The task is to find a crystal with a bulk modulus of 59.5 GPa among 10 crystals of three elements. A result within 2.0 GPa counts. We run PBE+D3(BJ) in SIESTA, one candidate at a time. Each candidate's mean nearest-neighbour distance is known from earlier calculations. The table lists them.

```
candidate  structure  mean nearest-neighbour distance (Å)
Al2SbAs        P-4m2                               2.5412
Na6BiAs        P-6m2                               2.9678
MgZnO2         I-42d                               1.9616
Mg2AsCl         P3m1                               2.5412
MgGeO2        P2_1/m                               1.9688
BiSbI6            R3                               3.0628
HgCdTe2        P-4m2                               2.8102
BaLiP          P-62m                               2.9959
Cd2TeSe         P3m1                               2.6829
Ga4AsP3        P-43m                               2.3898
```

Among crystals of three elements, a larger mean nearest-neighbour distance mostly goes with a lower bulk modulus. This guides our choice.

First up: Ga4AsP3. We get a bulk modulus of 73.2 GPa.

Too high, so the next pick has a larger mean nearest-neighbour distance. That is Al2SbAs, at 2.5412 Å, and it comes out at 60.5 GPa.

That is our crystal. In total we made two runs.